This section determines, by PET-OMat-S calculations in UPET, the share of Se replaced by Te for which the density of Cd4SeS3 (P3m1) is 4.796 g/cm³, within 0.006 g/cm³. The admissible settings for a run are limited to 0, 33.3, 66.7 and 100 %.

The initial run is made at 100 % and gives 4.904 g/cm³. At the limit of the range the value obtained was higher than required. The search therefore moves inward to 33.3 %, for which the calculation gives 4.834 g/cm³. The last step went the right way but not far enough, so the next run is made further on, at 0 %. It gives 4.794 g/cm³. This satisfies the tolerance. In total the search comprised three runs. An interpolation between the runs gives about 1.7 % for exactly 4.796 g/cm³.